### Searching crystals of four elements for a chosen effective electron mass

The target is an effective electron mass of 0.69 mₑ, with a tolerance of 0.02 mₑ. There are 13 crystals of four elements to choose from. We calculate them one at a time, with r2SCAN in GPAW 26.7.0.

For each candidate, the band gap has been calculated before. These values are collected below.

```
candidate	structure	band gap (eV)
Zn2SiGeSb4	Pc	0.32
ZrHf2GeO8	Cmmm	3.03
Ca2ZrHfO6	Fm-3m	4.07
BiSbTe2S	Cm	0.73
AlCuNF	P3m1	1.03
Sr3ZrTi2O9	Cmmm	2.59
NaAsCO	R3m	3.22
Mg3Zn3Te5S	P3m1	1.89
Na2CdSe2O6	R-3m	4.34
BaSrTi2O6	I4mm	2.24
CsLuC2O6	C2/c	5.05
HfSi2PbO8	Imm2	2.05
Zn2Cd9HgS12	Cm	1.49
```

Here is a useful pattern from earlier results. Among crystals of four elements, the effective electron mass is mostly larger when the band gap is larger. This guides the search.

1. We start with Zn2SiGeSb4. The calculation gives 0.22 mₑ.
2. The target is higher than this. We move to a crystal with a larger band gap. That is ZrHf2GeO8, at 3.03 eV. The result is 0.74 mₑ.
3. A straight line through the last two results puts the target at a band gap of about 2.77 eV. Of the remaining candidates, Sr3ZrTi2O9 comes nearest (2.59 eV), and it gives 0.68 mₑ.

This crystal fits. The search is over.